Which of 13 crystals of four elements has a maximum zone-centre phonon frequency without LO shift of 349.0 cm⁻¹, within 7.0 cm⁻¹? We answer this by calculating the maximum zone-centre phonon frequency without LO shift of one candidate after another with Stillinger-Weber in LAMMPS.

For each candidate, the bulk modulus from earlier calculations is given below.

```
candidate	bulk modulus (GPa)
Cd4Te2SeS (Cm)	48.15
Zn5Te2SeS2 (Imm2)	83.03
ZnHg5SeS5 (P2)	65.63
ZnCd4Te4Se (I-4m2)	46.60
Zn3CdHgTe5 (Cm)	48.31
Hg6TeSe3S2 (Pm)	54.25
CdHg2Se2S (Cmc2_1)	55.97
ZnCd5SeS5 (P2)	62.29
Cd3HgTe2Se2 (Pm)	47.18
Zn2Cd5Se6S (R3m)	58.40
ZnCd2HgTe4 (P-4m2)	45.03
Hg4Te2SeS (Pmm2)	48.63
Cd4HgTe4Se (R3m)	44.58
```

Among crystals of four elements, a higher bulk modulus mostly goes with a higher maximum zone-centre phonon frequency without LO shift, according to earlier results. The search uses this trend. Hg6TeSe3S2 is calculated first and gives a maximum zone-centre phonon frequency without LO shift of 333.4 cm⁻¹. The value is too low. We therefore turn to Zn2Cd5Se6S, whose bulk modulus is higher at 58.40 GPa, and obtain 364.9 cm⁻¹. Drawing a straight line through the last two points gives a bulk modulus of about 56.31 GPa for the target. CdHg2Se2S, with 55.97 GPa, is the nearest of those left and gives 352.3 cm⁻¹. This crystal meets the target, and no further candidates are examined.